I search for the strain along [001] under uniaxial stress that brings the effective hole mass of Ba2AgSbO6 (I4/m) to 2.22 mₑ ± 0.05 mₑ, calculating with HLE17 in VASP 6.6.1. Structures had been relaxed with HSE06 prior to these runs. Available settings: -2.4, -1.2, 0 and +1.2 %. Calculations at other settings are not possible.

I start at 0 % and obtain 2.54 mₑ.

The value is above the target. To find the direction, I run a second point at -2.4 %, which gives 2.05 mₑ.

Drawing a straight line through the last two results puts the target near -1.6 %. At -1.2 %, the nearest setting, I obtain 2.23 mₑ.

It matches the target of 2.22 mₑ within the tolerance. Search complete.